At what biaxial strain in the (100) plane does the density of CoNiSi4 (Pmmn) reach 4.967 g/cm³, to within 0.020 g/cm³? This is answered with a series of MACE-MPA-0 calculations in MACE. No intermediate settings are available, as runs are limited to -3, -1.5, 0, +1.5 and +3 %.

A first calculation at +3 % returns 4.689 g/cm³.

At this point the result is too low. It is known that stretching a crystal usually lowers its density, so the search moves to 0 %, obtaining 4.838 g/cm³.

A linear estimate from the last two results puts the target at roughly -2.6 %, so the next run is at -3 %. It gives 4.997 g/cm³.

The target lies between the results at -3 % and 0 %, so the next run is at -1.5 %, between the two. It gives 4.918 g/cm³.

The workflow reports no suitable setting. The target, 4.967 g/cm³, falls between the results of the adjacent settings -3 % and -1.5 %, and neither is within the tolerance. -3 % is the closer, giving 4.997 g/cm³. A linear estimate puts the crossing at about -2.4 %.

All runs from this workflow are summarised in the following table, in order of execution.

| strain (%) | density (g/cm³) |
|---|---|
| 3 | 4.689 |
| 0 | 4.838 |
| -3 | 4.997 |
| -1.5 | 4.918 |